The question is which pressure brings the lattice parameter a of AlCo (CsCl type) to 2.8293 Å, within 0.0040 Å. Calculations with MEAM in LAMMPS answer it. Runs are possible only at 0, 5, 10 and 15 GPa.

The search starts at 0 GPa. The result is 2.8590 Å.

So far the result is too high. Since pressure usually shortens the lattice parameters, the next setting is 5 GPa. It gave 2.8316 Å.

This is close enough to 2.8293 Å. The search is complete.